Calculations with PBE in the unnamed plane-wave code, one candidate at a time, should find which of 12 crystals that contain gallium has a mean nearest-neighbour distance of 1.96 Å within 0.02 Å.

Each candidate comes with a known mean atomic mass, as listed below:

```
candidate      structure  mean atomic mass (u)
LaY2GaO6            P3m1                  48.2
AlGaInN3              Cm                  42.3
ScGaIn2O6          P-6m2                  44.0
Ga3SbAs2           I-4m2                  80.1
Ga4Sb2AsP             Pm                  78.5
Al2Ga3InN6          P3m1                  38.5
ScAlGa2In4N8          C2                  48.9
Al7Ga2InP10           Pm                  37.6
Ga5Sb2As3            R3m                  81.7
BeAlGaO4          P2_1/m                  24.2
Al2GaP3           Cmc2_1                  36.1
Al3Ga3CoNiPt2         Pm                  79.8
```

Among crystals that contain gallium, a higher mean atomic mass mostly goes with a larger mean nearest-neighbour distance, as earlier results show. The search uses this to choose its candidates.

Starting with BeAlGaO4, we find a mean nearest-neighbour distance of 1.73 Å.

A higher mean atomic mass should raise the value, so we try AlGaInN3 (42.3 u) and find 1.96 Å.

This value meets the target of 1.96 Å, so the search has found its crystal.